### Adjusting the strain along [001] under uniaxial stress to obtain a chosen transverse strain for Zn3Ni3Sn2 (Pmm2)

In this section I look for the strain along [001] under uniaxial stress that brings the transverse strain of Zn3Ni3Sn2 (Pmm2) to 0.84 %, within 0.08 %, with calculations done in VASP 6.6.1 at the PBE level. Only the settings -2, -1, +1 and +2 % were available for the runs.

At -1 %, the first calculation gives 0.39 %.
It is known that a crystal that is stretched in one direction usually shrinks across it. As the current value was too low, this pointed towards -2 %, and that run returned 0.81 %.
This is close enough to the target of 0.84 %, so the search ended after two runs.